The question was which of 9 crystals that contain indium had a formation energy of −0.4870 eV/atom, within 0.0400 eV/atom. We calculated the formation energy one candidate at a time, with MACE-MPA-0 in MACE 0.3.16.

Earlier calculations gave the volume per atom of each candidate. The table lists them.

```json
[
  {"candidate": "In2TeN (Imma)", "volume per atom (Å³)": 27.967},
  {"candidate": "In3Cu5O4 (C2/m)", "volume per atom (Å³)": 16.736},
  {"candidate": "Al2In3As5 (Imm2)", "volume per atom (Å³)": 26.935},
  {"candidate": "Sc4GaInN6 (Pm)", "volume per atom (Å³)": 11.406},
  {"candidate": "InSn2N (P6_3/mmc)", "volume per atom (Å³)": 21.781},
  {"candidate": "InCu2Au2Bi (I4mm)", "volume per atom (Å³)": 19.709},
  {"candidate": "YAlInN3 (P3m1)", "volume per atom (Å³)": 12.091},
  {"candidate": "GaInSb2 (P4/mmm)", "volume per atom (Å³)": 26.476},
  {"candidate": "Y2In3N5 (R-3m)", "volume per atom (Å³)": 13.773}
]
```

Among crystals that contain indium, a larger volume per atom had mostly gone with a higher formation energy in earlier results. We used this to choose.

A first calculation on InCu2Au2Bi gave a formation energy of −0.0491 eV/atom. This was too high. We picked Y2In3N5, with a smaller volume per atom of 13.773 Å³. The result was −0.5255 eV/atom. With −0.5255 eV/atom, Y2In3N5 was close enough to −0.4870 eV/atom. The search used two runs.